To answer at which pressure the mean nearest-neighbour distance of TiSiO4 (R-3m) reaches 1.6801 Å within 0.0020 Å, runs with SevenNet-l3i5 in SevenNet are carried out. Within this work, runs are possible at 0, 2, 4 and 8 GPa and at no other settings.

With 8 GPa as the first setting, the result is 1.6652 Å. It is known that pressure usually brings the atoms closer together. With the present value too low, the next run therefore uses 2 GPa, which yields 1.6896 Å.

Linear estimation from the last two runs gives about 4.3 GPa. Of the available settings, 4 GPa lies nearest, and it yields 1.6809 Å. With this value inside the tolerance, the search is complete after three runs.